Using GPAW 26.7.0 at the PBEsol level, we search for the pressure at which LaCdCuAu (F-43m) attains a mean nearest-neighbour distance of 2.9340 Å, to within 0.0040 Å. Runs are available exclusively at 0, 2, 4, 6 and 8 GPa, and no intermediate settings were examined.

Starting at 0 GPa, we obtain 3.0129 Å. The result to date is too high. It is established that pressure usually brings the atoms closer together, so the search continues with 2 GPa, for which a value of 2.9905 Å is obtained. The last step moved in the right direction but not far enough, so the next run is at 4 GPa, further along. It gives 2.9702 Å. The last two runs, joined by a straight line, indicate a setting of about 7.6 GPa. The nearest available choice is 8 GPa, returning 2.9350 Å. This value meets the target within the tolerance, and no further calculations are required.